Using r2SCAN in GPAW, candidates from 9 films with (110) faces are calculated one after the other until one has an electron affinity within 0.05 eV of 4.27 eV.

From earlier runs, the band gap of each candidate is as follows.

```
candidate     crystal structure    film  band gap (eV)
SnSe(110)             rock salt  12.6 Å           0.73
LiGaSe2(110)              I-42d   4.2 Å           3.02
BeS(110)            zinc blende  15.5 Å           3.29
MgSe(110)           zinc blende  16.8 Å           3.37
SnPbTe2(110)             P4/mmm   6.4 Å           1.00
HgSe(110)           zinc blende  17.4 Å           0.37
ZnSe(110)           zinc blende   6.0 Å           2.46
MgSiAs2(110)              I-42d   8.4 Å           1.12
Li2Se(110)         antifluorite  12.8 Å           3.71
```

Previous data on films with (110) faces link a larger band gap to a smaller electron affinity in most cases, and that steers which candidate comes next.

1. For BeS(110), the first candidate, the calculated electron affinity is 3.45 eV.
2. Since this falls short, a candidate with a smaller band gap is chosen: ZnSe(110) (2.46 eV), which returns 3.48 eV.
3. Too low. Next is MgSiAs2(110), which has a smaller band gap (1.12 eV), giving 4.26 eV.

This is the crystal we were looking for, so the search stops here.